Out of 11 crystals that contain gallium, which has a minimum direct gap of 1.063 eV, within 0.100 eV? I computed candidates one after another with PBEsol in VASP. Earlier calculations give the mean nearest-neighbour distance of each candidate:

| candidate | mean nearest-neighbour distance (Å) |
|---|---|
| ScAlGa2N4 (P-42m) | 1.9422 |
| Al2GaInN4 (I-4) | 1.9340 |
| LaYGa2O6 (R32) | 2.0347 |
| ScAlGa2In2N6 (Cm) | 1.9733 |
| AlGaCdSe4 (I-4) | 2.4442 |
| Ga4SbAs2P (I-42m) | 2.4209 |
| Ga7InP8 (P3m1) | 2.3674 |
| Al3Ga2As4P (I-4m2) | 2.4326 |
| ScGaIn4N6 (C2/m) | 2.2411 |
| Al3Ga2P4N (Cm) | 2.1856 |
| Ga2InAsP2 (Imm2) | 2.4027 |

Among crystals that contain gallium, those with a larger mean nearest-neighbour distance have mostly had a smaller minimum direct gap in earlier results. That guides which candidate to try.

Starting with Al2GaInN4: 2.051 eV.

Too high. A larger mean nearest-neighbour distance should help, so Al3Ga2P4N (2.1856 Å) comes next and yields 1.080 eV.

That is the one, so no further candidates need to be checked.